The search for a given Young's modulus among crystals of two elements

Which of 12 crystals of two elements has a Young's modulus of 294 GPa, within a tolerance of 20 GPa? To answer this, the Young's modulus of individual candidates is calculated in turn with AM05 in SIESTA.

Earlier calculations provide the formation energy for every candidate. These values are collected below.

```
candidate,structure,formation energy (eV/atom)
NbP,I4_1md,-1.11
NaCd3,Cu3Au type,-0.02
NiCu2,fluorite,0.64
MgO,rock salt,-2.75
ZrN,rock salt,-2.09
YSb,rock salt,-1.21
SrLa,WC type,0.11
InN,zinc blende,-0.07
Ti2Ni,antifluorite,0.14
NaCd,CsCl type,0.02
YAu,CsCl type,-0.84
NbC,rock salt,-0.65
```

The choice of candidates draws on earlier results for crystals of two elements, which indicate that a higher formation energy mostly goes together with a lower Young's modulus.

For Ti2Ni, the first crystal considered, the Young's modulus comes out as 23 GPa.

To raise the result, a candidate with a lower formation energy is selected, namely NbP (-1.11 eV/atom). It yields 288 GPa.

This crystal is therefore the one that was sought, and the search ends after two runs.